Finding the right strain along [001] under uniaxial stress for the volume per atom of HfC (rock salt)

The goal is to find the strain along [001] under uniaxial stress at which the volume per atom of HfC (rock salt) comes to 12.434 Å³, give or take 0.020 Å³. The tool for this is PBE, run in VASP 6.6.1. The calculations could be run only at -3, -1.5, 0, +1.5 and +3 %.

At 0 %, the first calculation yields 12.543 Å³.

The result is too high. Basic physics says that stretching a crystal usually gives it more volume. This makes −3 % the sensible next setting. It returns 12.299 Å³.

Drawing a straight line through the last two results points to about −1.3 %. The closest setting we can use is −1.5 %. It gives 12.422 Å³.

This meets the target closely enough, and the search ends.

Here are all the runs, in the order they were carried out.

| strain (%) | volume per atom (Å³) |
|---|---|
| 0 | 12.543 |
| −3 | 12.299 |
| −1.5 | 12.422 |